Picking a crystal by its minimum direct gap: a look at crystals that contain sulfur

Among 10 crystals that contain sulfur, we calculate the minimum direct gap of one candidate at a time with rev-vdW-DF2 in VASP, looking for one within 0.1 eV of 5.6 eV. Here is the known mean atomic mass for each candidate:

| candidate | mean atomic mass (u) |
|---|---|
| GeS2 (P3_121) | 45.58 |
| MgTiS3 (P4mm) | 33.67 |
| Sb4Te4SeS (Cm) | 110.85 |
| GaGe2SbS5 (P3m1) | 55.23 |
| PtSnSe2S2 (P3m1) | 89.31 |
| Hf4Se3S5 (Cm) | 92.60 |
| BeS (zinc blende) | 20.54 |
| W4Se7S (Cm) | 110.02 |
| ZrSn2S6 (P-3m1) | 57.89 |
| Hf2SnS6 (C2/m) | 74.23 |

Previous results give us a rule of thumb for crystals that contain sulfur. When their mean atomic mass is higher, their minimum direct gap is mostly smaller, and this guides the choice.

The first candidate is W4Se7S, with a minimum direct gap of 1.3 eV.

That is too low, so the next pick has a lower mean atomic mass: BeS, at 20.54 u. It gives 5.6 eV.

So this is the crystal we set out to find, and it took two runs to get there.